Search for the share of La replaced by Sc that gives LaS (rock salt) the wanted lattice parameter b

For LaS (rock salt), the share of La replaced by Sc was sought at which the calculated lattice parameter b equals 3.8644 Å within 0.0200 Å. All runs used SevenNet-l3i5 in SevenNet 0.13.0. Runs are restricted to 0, 33.3, 66.7 and 100 %.

At 100 %, the initial value is 3.6934 Å. At the outermost setting the value already fell short of the target, which leaves settings on one side only. Of these, 33.3 % is run next, with a result of 4.0247 Å. From a straight line through the two most recent results, the target should be met at roughly 66 %. At 66.7 %, the nearest available setting, the result is 3.8613 Å. Since this is within the tolerance, no further runs are needed, and the search is complete after three runs.